**Setting the volume per atom of FeSn2 (I4/mcm) by varying the strain along [001] under uniaxial stress**

We look for the strain along [001] under uniaxial stress that brings the volume per atom of FeSn2 (I4/mcm) to 19.356 Å³, allowing a tolerance of 0.020 Å³. The calculations use PBE in VASP. Calculations are available only at -2, -1, 0, +1 and +2 %, so the answer has to be one of these settings.

The search opens with a run at 0 %, which gives 19.127 Å³. At present the result is too low. We know that stretching a crystal usually gives it more volume, and this points towards +1 %. That setting gives 19.244 Å³. Fitting a straight line to the last two runs puts the target at about +2.0 %. We take +2 %, as close as we can get, and find 19.364 Å³. We have thus reached 19.356 Å³ within the tolerance, and the search finishes here.